We look for the biaxial strain in the (001) plane at which Mn3SnC (Pm-3m) has a volume per atom of 12.107 Å³, within 0.040 Å³. The runs use PET-OMat-S in UPET 0.3.1. We can only run the calculations at -2, -1, 0, +1 and +2 %.

The first run, at -1 %, gives 11.644 Å³. The current value is too low, and stretching a crystal usually gives it more volume. We therefore try +1 % and get 11.989 Å³. A straight line through the last two points gives about +1.7 %. The nearest available setting is +2 %. It yields 12.192 Å³. No setting meets the target. +1 % and +2 % are neighbours, and the target of 12.107 Å³ lies between their results. Neither is within the tolerance. The closest is +2 %, with 12.192 Å³. A straight line between the two reaches 12.107 Å³ at about +1.6 %.